## A crystal with a set density among crystals of space group I4/mmm

Goal: among 9 crystals of space group I4/mmm, one with a density of 6.6 g/cm³, within 0.4 g/cm³. Candidates run one by one with PBEsol in the unnamed code. Each candidate with its known mean atomic mass:

```
candidate,mean atomic mass (u)
Ni11Si4,50.53
SiO2,20.03
WC2,69.29
Ti,47.87
Cs,132.91
WSi2,80.00
WGe2,109.70
Na,22.99
TiH2,16.63
```

Earlier results for crystals of space group I4/mmm show that those with a higher mean atomic mass mostly have a higher density. This guides the choice.

Run 1 is SiO2, with density at 1.9 g/cm³. The value lies below the target, and a candidate with a higher mean atomic mass is taken: WC2 (69.29 u), which gives 12.8 g/cm³. The last two results, joined by a straight line, reach the target at a mean atomic mass of approximately 41.27 u. The next candidate is therefore Ti (47.87 u), giving 4.8 g/cm³. By a straight line through the last two points, the target lies near 52.69 u in mean atomic mass. Ni11Si4 (50.53 u) is nearest and gives 7.8 g/cm³. For the wanted crystal, the search rule and the results so far give a mean atomic mass between 47.87 u and 50.53 u. All untried candidates lie outside this range, so the search ends without a match. Ni11Si4 came closest, at 7.8 g/cm³.